## Adjusting the density of states near the Fermi level of Fe (bcc) by share of Fe replaced by Ta

We want to find the share of Fe replaced by Ta at which the density of states near the Fermi level of Fe (bcc) comes to 0.86 states/eV per atom, to within 0.01 states/eV per atom, and use OFR2 calculations in VASP for this purpose. The atomic positions and cell shapes had already been relaxed with PBEsol before the present calculations. It is worth keeping in mind that the runs are limited to a fixed set of settings, namely 0, 3.12, 6.25 and 12.5 %.

At 6.25 %, the starting point, the result is 0.76 states/eV per atom. This value lies below the target. One run alone does not tell us in which direction to go, so we try 12.5 % next and obtain 0.66 states/eV per atom. That step went in the wrong direction. A run on the other side, at 0 %, yields 0.87 states/eV per atom. The result therefore meets the target of 0.86 states/eV per atom within the tolerance, and we end the search. An interpolation between the runs suggests that the value would be exactly 0.86 states/eV per atom at about 0.57 %.